## Finding the strain along [1-100] under uniaxial stress that gives CaSb2O6 (P-31m) the wanted band gap

This entry searches for the strain along [1-100] under uniaxial stress at which the band gap of CaSb2O6 (P-31m) is 2.598 eV, allowing 0.007 eV. PBEsol+D3(BJ) calculations in PySCF 2.15.1 supply the values. Structural relaxation was done beforehand with PBEsol. The calculations can be set up at 0, +0.75, +1.5 and +2.25 %, and at no other settings.

The run at 0 % comes out at 2.691 eV.

The starting point was the extreme setting, and the value it produced was too high. Because no setting lies further out, the remaining candidates are all on one side. Running +0.75 % gives 2.646 eV.

Linearly, the last two runs point to about +1.55 %. The run at +1.5 %, as close as the settings allow, gives 2.595 eV.

The result is within the tolerance, so no further runs are needed. The search took three runs in total.

For reference, here are all of these runs in the order they were carried out.

| strain (%) | band gap (eV) |
|---|---|
| 0 | 2.691 |
| 0.75 | 2.646 |
| 1.5 | 2.595 |